**Value of strain along [001] under uniaxial stress giving a required band gap for InCu7O4 (P2/m)**

Which strain along [001] under uniaxial stress gives InCu7O4 (P2/m) a band gap of 0.270 eV, within 0.006 eV? This is determined with PBE in GPAW 26.7.0. The available settings are limited to -3, -1.5, 0, +1.5 and +3 %.

Starting at 0 % gives 0.222 eV.

This is too low, and one run does not show which way to go. A second run at +1.5 % gives 0.197 eV.

By a straight line through the last two runs, the target lies near -2.9 %. At -3 %, the nearest available setting, the result is 0.281 eV.

Since the target falls between the results at -3 % and 0 %, the next run is at -1.5 %: 0.252 eV.

No available setting gives 0.270 eV within the tolerance. It falls between the results for -3 % and -1.5 %, and the closer of these is -3 %, with 0.281 eV. Linear interpolation suggests about -2.4 %.